Control of lattice parameter c in Al4GaIn3O12 (R3) by pressure

At what pressure does the lattice parameter c of Al4GaIn3O12 (R3) reach 26.09 Å, within 0.06 Å? Calculations with PBEsol in VASP 6.6.1 are used to answer this. Calculations are available only at 0, 5, 10 and 20 GPa.

The first run, at 0 GPa, gives 26.71 Å.

The value so far is too high. Since pressure usually shortens the lattice parameters, the next setting is 10 GPa, which gives 26.08 Å. With this result inside the tolerance, the search is complete after two runs.